This part of the work searches over pressure for Zr3HfO8 (P4/mmm) until its lattice parameter c matches 10.0001 Å to within 0.0040 Å, using PET-OMAD-S+D3(BJ) calculations in UPET. For now, the set of settings we can run is limited to 0, 1.5, 3, 4.5 and 6 GPa.

Starting from 1.5 GPa, we get 10.0366 Å.
So far the result is too high. Since pressure usually shortens the lattice parameters, we moved to 4.5 GPa next, and that gave 10.0008 Å.
This meets the target: 4.5 GPa gives 10.0008 Å, after two runs.